The task is to find which of 11 films that contain cadmium has a work function of 3.517 eV, within 0.080 eV. We calculate the work function for one candidate at a time with r2SCAN in VASP. The table below lists the mean nearest-neighbour distance of each candidate, taken from earlier calculations.

| candidate | crystal structure | film | mean nearest-neighbour distance (Å) |
|---|---|---|---|
| MgZnCdO3(100) | P2_1/m | 16.4 Å | 2.1030 |
| Li2CdGe(110) | Heusler | 9.0 Å | 2.7777 |
| ScCd3(0001) | P6_3/mmc | 9.6 Å | 3.0225 |
| CaCdPb(10-10) | P-62m | 13.3 Å | 3.0765 |
| Cd3Se2S(001) | Immm | 5.9 Å | 2.7361 |
| CdSn2As2(11-20) | R-3m | 4.0 Å | 2.6362 |
| Cd2TeSe(100) | P4/nmm | 6.2 Å | 2.7323 |
| ZnCdPt2(110) | P4/mmm | 4.1 Å | 2.6993 |
| SrCd(110) | CsCl type | 11.2 Å | 3.3723 |
| CdO(110) | rock salt | 6.6 Å | 2.2599 |
| CdPt3(111) | Cu3Au type | 9.2 Å | 2.7826 |

The choice is guided by what earlier results show for films that contain cadmium: where the mean nearest-neighbour distance is larger, the work function is mostly smaller.

The search begins with MgZnCdO3(100). Its work function is 4.998 eV. That is too high, so we move to a crystal with a larger mean nearest-neighbour distance: Cd2TeSe(100), at 2.7323 Å. It gives 4.910 eV. The value is above the target, so we go to a larger mean nearest-neighbour distance. SrCd(110), with 3.3723 Å, gives 2.836 eV. The last two results give a linear estimate of about 3.1622 Å for the mean nearest-neighbour distance. Of the crystals still left, CaCdPb(10-10) is closest at 3.0765 Å. Its result is 3.091 eV. To bring the result up, we choose Li2CdGe(110), whose mean nearest-neighbour distance of 2.7777 Å is smaller. Its result is 3.521 eV. This is the crystal we were looking for, so the search stops here.